The band gap of InAlN2 (P3m1) should come to 1.84 eV, within 0.01 eV. I search over the share of Al replaced by B, with HSE06@PBE in GPAW 26.7.0. The structures were relaxed beforehand with PBE. Only 0, 33.3, 66.7 and 100 % can be computed, so I stay with those.

I begin with 100 % and get 1.81 eV.

I started at one end of the available settings and the value was too low. Every remaining setting lies on one side. With 33.3 % the value is 1.84 eV. That is within the tolerance, so I stop here.